## Tuning the minimum direct gap of Tl6SiGeF14 (Cmmm) by pressure

We search for the pressure at which the minimum direct gap of Tl6SiGeF14 (Cmmm) reaches 3.852 eV within 0.008 eV, computing each run with r2SCAN in VASP 6.6.1. The setup permits runs at 0, 1.5, 3, 4.5 and 6 GPa. No intermediate or further settings enter the calculation.

We start at 0 GPa and obtain 3.919 eV.

With the first setting at the edge of the range and its value too high, the search has only one direction to go. It proceeds to 1.5 GPa, which gives 3.874 eV.

Not far enough yet. The next run goes on to 4.5 GPa and returns 3.792 eV.

From a linear estimate through the last two points, the target lies at about 2.3 GPa. At the nearest setting, 3 GPa, we find 3.832 eV.

Neither 1.5 GPa nor 3 GPa gives a result within the tolerance, although the target of 3.852 eV lies between them and no setting exists in between. The closer of the two is 3 GPa with 3.832 eV. Drawing a straight line between both results, we estimate 2.3 GPa.